## A worked example: share of N replaced by C and the density of TaN (WC type)

For TaN (WC type), we look for the share of N replaced by C that gives a density of 15.043 g/cm³ (within 0.050 g/cm³). Calculations with r2SCAN in the unnamed code will tell us. Runs are possible at 0, 33.3, 66.7 and 100 %, and at no other setting.

We begin with a run at 66.7 %. It returns 14.326 g/cm³. Too low. We need a second point to see which way the value moves. At 33.3 % it is 14.698 g/cm³. From a straight line through the last two results, we expect the target near 2 %. The nearest setting on offer is 0 %. There we get 15.033 g/cm³. The result lies within the tolerance. The search is over after three runs.